### Mean nearest-neighbour distance of WMo3Te2Se6 (P3m1) as a function of strain along [1-100] under uniaxial stress

At what strain along [1-100] under uniaxial stress is the mean nearest-neighbour distance of WMo3Te2Se6 (P3m1) equal to 2.5683 Å, within 0.0008 Å? rev-vdW-DF2 calculations in VASP 6.6.1 give the answer. The search is limited to -2, -1, 0, +1 and +2 %, as runs at other settings are not possible.

The search starts at 0 %, with a result of 2.5765 Å.

-2 % comes next, because stretching a crystal usually moves its atoms apart and the value so far is too high. It gives 2.5615 Å.

A straight line through the two latest runs points to about -1.1 %. The run at -1 %, closest to it, gives 2.5689 Å.

Close enough to the target. Search finished after three runs.

Below are the runs in sequence, as described above.

```
strain (%),mean nearest-neighbour distance (Å)
0,2.5765
-2,2.5615
-1,2.5689
```